## Tuning the minimum direct gap of LuTaO4 (P-4m2) by varying the pressure

In this example, the pressure is sought at which the minimum direct gap of LuTaO4 (P-4m2) reaches 4.364 eV, within 0.008 eV. The question is answered by calculations with mBJ in VASP. The structures were not relaxed in these calculations. They had already been relaxed with PBE. Runs are restricted to a fixed set of settings, namely 0, 3, 6 and 9 GPa.

To begin with, a calculation is made at 0 GPa. It gives 4.198 eV. The search was started at an extreme setting, and the result came out too low. Only one direction is left open. With 6 GPa, the next run yields 4.314 eV.

The next setting is found with a straight line through the last two runs, which meets the target at about 8.6 GPa. At 9 GPa, the nearest setting available, a value of 4.364 eV is obtained. The result is close enough to the target, 4.364 eV, and no further runs are needed. In total, three runs were made.

A complete list of the runs, in the order in which they were made, is given below.

```
pressure (GPa),minimum direct gap (eV)
0,4.198
6,4.314
9,4.364
```